Search among crystals that contain barium by maximum zone-centre phonon frequency without LO shift

A maximum zone-centre phonon frequency without LO shift of 2109.8 cm⁻¹, within 30.0 cm⁻¹, is the target for a search among 11 crystals that contain barium. Each candidate is calculated in turn with PBEsol in VASP 6.6.1.

Listed below is the mean nearest-neighbour distance of every candidate, as known from earlier calculations.

| candidate | mean nearest-neighbour distance (Å) |
|---|---|
| BaCu2O2 (I4_1/amd) | 1.99 |
| BaSrZr2O6 (R3m) | 2.21 |
| BaPtPb (P-6m2) | 3.02 |
| BaCd2P2 (P-3m1) | 2.76 |
| BaHF (half-Heusler) | 2.69 |
| BaPbCl6 (R-3m) | 2.64 |
| Ba2AuClO2 (R-3m) | 2.39 |
| BaPH (R3m) | 1.91 |
| BaTe (rock salt) | 3.48 |
| BaS2 (I4/mmm) | 2.46 |
| BaAlGe (P-6m2) | 2.86 |

Among crystals that contain barium, a larger mean nearest-neighbour distance has mostly gone with a lower maximum zone-centre phonon frequency without LO shift in earlier results. The choice of candidate is guided by this. The maximum zone-centre phonon frequency without LO shift of BaS2, taken first, comes out as 500.8 cm⁻¹. A smaller mean nearest-neighbour distance is sought because the last value is too low. The candidate BaPH (1.91 Å) is taken and gives 2096.7 cm⁻¹. The search is concluded after two runs. The candidate BaPH gives 2096.7 cm⁻¹, which meets the target of 2109.8 cm⁻¹.